**Screening crystals that contain aluminium for a target formation energy**

Among 11 crystals that contain aluminium, the search looks for one with a formation energy of -0.3229 eV/atom, within 0.0400 eV/atom. Each candidate is calculated separately with PET-OMAD-S in UPET. Values of the volume per atom, known from earlier calculations, are available for every candidate:

| candidate | structure | volume per atom (Å³) |
|---|---|---|
| AlIn2Sb2N | Imm2 | 24.6 |
| ScAlGaBP4 | Pm | 18.4 |
| ScAlPd2 | Heusler | 15.7 |
| GaAlAs2 | Pm | 22.8 |
| Al4SbP3 | R3m | 22.3 |
| AlAuSe2 | I-42d | 23.9 |
| YAl3N4 | Pmmm | 10.0 |
| Sc2AlBN4 | P4/mmm | 9.6 |
| MgAl | R-3m | 18.9 |
| AlGaIn4As2P4 | Cm | 24.5 |
| Ti6AlInC2 | P4/mmm | 14.5 |

Earlier results for crystals that contain aluminium show that those with a larger volume per atom mostly have a higher formation energy. The search uses this to choose the next candidate.

The search starts with AlAuSe2, which gives -0.4205 eV/atom.

Since the value is below the target, a crystal with a larger volume per atom is chosen next. This is AlIn2Sb2N, at 24.6 Å³, and it gives -0.0455 eV/atom.

Too high. The next candidate, AlGaIn4As2P4, has a smaller volume per atom of 24.5 Å³ and gives -0.2679 eV/atom.

The search ends without a match. Based on the results so far and the rule that guided the search, the wanted crystal should have a volume per atom between 23.9 Å³ and 24.5 Å³, but none of the untried candidates falls in this range. The closest result came from AlGaIn4As2P4, with -0.2679 eV/atom.